The aim is to find the strain along [0001] under uniaxial stress at which the volume per atom of GdO (zinc blende) reaches 18.95 Å³, within 0.02 Å³. This is determined by a series of PBEsol calculations in VASP. Within this study, a crystal can be evaluated at 0, +1.2, +2.4 and +3.6 % only.

Starting at 0 %, one obtains 18.74 Å³. So far the value is too low. It is known that stretching a crystal usually gives it more volume. The search therefore moves to +1.2 %, and the result is 18.84 Å³. Drawing a straight line through the two most recent points, one expects the target at roughly +2.5 %. The run at +2.4 %, the nearest available setting, gives 18.95 Å³. This agrees with the target of 18.95 Å³ within the tolerance, and the search ends after three runs.